Finding the biaxial strain in the (001) plane that gives ZrHfTi2Se8 (Pmm2) a wanted volume per atom

Here we search for the biaxial strain in the (001) plane that gives ZrHfTi2Se8 (Pmm2) a volume per atom of 24.52 Å³, within 0.06 Å³, using CHGNet 0.3.0 in the chgnet package. Keep in mind that runs can be done at -1, 0, +1 and +2 % and nowhere in between.

The search begins at 0 %, which gives 24.70 Å³. The value is too high. Since stretching a crystal usually gives it more volume, the next setting to try is -1 %, which gives 24.40 Å³. Neither -1 % nor 0 % lands within the tolerance, although their results lie on either side of 24.52 Å³. Of the two, -1 % comes closest, with 24.40 Å³. Linear interpolation suggests the target would be met at about -0.6 %.